The problem is to find which of 8 crystals that contain zinc has a band gap of 1.5 eV, within 0.1 eV. The band gap is calculated with PBEsol in GPAW 26.7.0, for one candidate at a time. The crystal structures used here had previously been relaxed with PBE.

Each candidate's mean atomic mass is known already, and the table below lists it.

\begin{tabular}{lrr}
\hline
candidate & structure & mean atomic mass (u) \\
\hline
Zn3TlPt3Sn & Amm2 & 138 \\
Zn3BeTe4 & Amm2 & 89 \\
Zn3Hg2Te3Se2 & Cm & 114 \\
ZnBeO2 & Cm & 27 \\
ZnCd2TeS2 & Imm2 & 80 \\
ZnCd2HgTe2Se2 & Pm & 113 \\
MgZnB4C4 & P2/m & 18 \\
ZnGeN2 & P2\_1/c & 42 \\
\hline
\end{tabular}

Since earlier results for crystals that contain zinc show that a higher mean atomic mass mostly accompanies a smaller band gap, we let the mean atomic mass guide the choice.

For ZnBeO2, the first candidate, the band gap is found to be 2.5 eV. As the result is too high, we proceed to ZnCd2TeS2, whose mean atomic mass of 80 u is higher. The calculation gives 0.4 eV. Joining the last two results by a straight line, we expect the target at a mean atomic mass of roughly 52 u. Among the candidates left, ZnGeN2 (42 u) is nearest, and its result is 1.5 eV. This meets the requirement, and the search is complete after three runs.